The task is to find, among 13 crystals of three elements, a crystal whose formation energy is −1.27 eV/atom, within 0.09 eV/atom. Each candidate is calculated in turn with MACE-MPA-0 as implemented in MACE 0.3.16. For each candidate, the mean nearest-neighbour distance from earlier calculations is given in the table below.

```
candidate,mean nearest-neighbour distance (Å)
MgCuO2 (Pm),1.9510
Al3SbAs2 (P3m1),2.5021
YAsO3 (R3m),1.9037
TaAlO4 (I4_1/a),1.8370
Cd4SnS5 (R-3m),2.7695
MoSiN2 (R-3m),2.0287
Hf3Nb2C5 (R-3m),2.2869
Li6NCl3 (P-3m1),2.2709
Na3AgO2 (R-3c),2.1968
NaMg14Nb (P-6m2),3.0948
Sc2AlSi2 (Immm),2.5748
Sc2GaN3 (P-6m2),2.1029
Ba2In2O5 (Ima2),2.2445
```

In crystals of three elements, as earlier results show, those with a larger mean nearest-neighbour distance mostly also have a higher formation energy. The search is directed accordingly.

For YAsO3, the first candidate, the formation energy comes out as −2.55 eV/atom.

Since the result is too low, the next candidate should have a larger mean nearest-neighbour distance. We choose Al3SbAs2, with 2.5021 Å, and obtain −0.35 eV/atom.

A linear estimate from the last two results places the target near a mean nearest-neighbour distance of 2.2519 Å. The closest remaining candidate is Ba2In2O5 (2.2445 Å), which yields −2.19 eV/atom.

The last two results define a straight line that reaches the target at a mean nearest-neighbour distance of about 2.3733 Å. The nearest candidate still available is Hf3Nb2C5, with 2.2869 Å, and its result is −0.85 eV/atom.

With the result above the target, we continue with Li6NCl3, whose mean nearest-neighbour distance is smaller at 2.2709 Å. It gives −1.31 eV/atom.

No further crystals need to be examined, since this one meets the target within the tolerance.